# Finding the biaxial strain in the (0001) plane at which Ni2RuMo3Si3 (P3m1) reaches a set volume per atom

This search varies the biaxial strain in the (0001) plane for Ni2RuMo3Si3 (P3m1). The target volume per atom is 15.387 Å³, within 0.010 Å³. Each run is a calculation with PBE in VASP 6.6.1. The available settings are -0.5, 0, +0.5 and +1 %. No other setting can be run.

Run 1 is at 0 %. It gives 15.208 Å³.

The value is too low. We know that stretching a crystal usually gives it more volume. So we move to +1 %. The result is 15.385 Å³. The target 15.387 Å³ is met within the tolerance. The search ends here.